The question was which of 10 crystals of three elements had a mean nearest-neighbour distance of 1.93 Å, within 0.04 Å. I calculated the mean nearest-neighbour distance for one candidate at a time with rev-vdW-DF2 in Quantum ESPRESSO 7.5. The table below gives the known mean atomic mass of each candidate.

```
candidate  structure  mean atomic mass (u)
Al5Cu2Ag5       P3m1                 66.78
CdSn3O4           Cm                 66.57
Si6GeC5         P3m1                 25.10
CdPbBr4         P2/m                106.54
TaNbRu2       P4/mmm                119.00
GeSbTe3          R-3                115.44
Ga2Cd2O5       P-3m1                 49.36
Ge2Bi2Se5      P-3m1                106.45
HgSnS2           R3m                 95.86
Ga2PN           Amm2                 46.11
```

Earlier results for crystals of three elements showed that those with a higher mean atomic mass mostly had a larger mean nearest-neighbour distance, so I used that to guide the choice.

My first pick was TaNbRu2, with a result of 2.71 Å. That was too high, so I took a crystal with a lower mean atomic mass next: Ga2PN, with a mean atomic mass of 46.11 u. It gave 1.97 Å. That was within the tolerance of the target, so this crystal was the one I was looking for.